## A search over crystals of two elements for a given effective hole mass

Calculations with LDA in Elk 10.4.9 are used to identify which of 11 crystals of two elements has an effective hole mass of 0.317 mₑ, to within 0.050 mₑ. They are done one candidate at a time. All structures were first relaxed with PBE, and the calculations were then performed on them.

The following table gives the band gap of the candidates, as obtained in earlier calculations.

```
candidate	structure	band gap (eV)
SiC	zinc blende	1.33
RbBr	rock salt	3.79
Li2Se	antifluorite	2.81
Li2O	antifluorite	4.80
AlP	zinc blende	1.50
CuI	zinc blende	0.88
KBr	rock salt	3.91
CdS	zinc blende	0.77
PbS	rock salt	0.35
CdTe	zinc blende	0.36
PbTe	rock salt	0.74
```

For crystals of two elements, earlier results indicate that a larger band gap mostly goes with a larger effective hole mass, and the choice of candidates is guided by this.

For Li2Se, taken first, the result is 0.563 mₑ. Too high. We move to a smaller band gap and take AlP, whose band gap is 1.50 eV. The result is 0.334 mₑ. This crystal is therefore the one that was sought, and the search ends here.